At which pressure does the minimum optical phonon frequency of H3C4N (P-1) come to 46 cm⁻¹, within 1 cm⁻¹? We answer this with calculations using r2SCAN+D3(BJ) in the unnamed plane-wave code. Only the settings 0, 0.5, 1 and 1.5 GPa were available for the calculations.

Starting with 0 GPa, we get 36 cm⁻¹. Our first run used the outermost setting there is, and the value it gave is too low. That leaves just one side to explore, so we move on to 1 GPa, which yields 53 cm⁻¹.

A straight line through the last two runs reaches the target at about 0.59 GPa. The nearest available setting is 0.5 GPa, which gives 47 cm⁻¹. This run, at 0.5 GPa, gives 47 cm⁻¹ and meets the target, so we stop after three runs.

The table below lists all the runs described above, in the order in which they were made.

```
pressure (GPa),min. optical phonon at Γ (cm⁻¹)
0,36
1,53
0.5,47
```